Reaching a chosen mean nearest-neighbour distance in ZrN (NiAs type) by adjusting biaxial strain in the (0001) plane

Calculations with PBEsol in VASP are used to determine the biaxial strain in the (0001) plane at which the mean nearest-neighbour distance of ZrN (NiAs type) comes to 2.248 Å, within a tolerance of 0.003 Å. The settings available for the runs are limited to -3, -1.5, 0, +1.5 and +3 %.

We begin at 0 %, where the calculation yields 2.278 Å. The result up to this point is too high. It is known that stretching a crystal usually moves its atoms apart, so the setting has to be shifted accordingly, and with -1.5 % the calculation gives 2.263 Å.

From the last two points, a straight line hits the target at about -3.0 %. Running at -3 %, as close as the settings allow, yields 2.248 Å. That is within the tolerance around the target of 2.248 Å, which brings the search to an end.